This search looks for the thickness of a hydrogen-capped film with (110) faces that gives SiC (zinc blende) an ionisation energy of 5.34 eV. The tolerance is 0.01 eV. Each run uses r2SCAN in GPAW 26.7.0. The search is limited to 4.6, 6.2, 7.7 and 9.2 Å. Runs cannot be made at any other setting.

A first calculation at 4.6 Å gives 5.43 eV. No setting lies past the one used first. That first value was too high. The search can therefore move in one direction only. It moves to 6.2 Å, which gives 5.34 eV. The result meets the target of 5.34 eV within the tolerance. The search stops after two runs.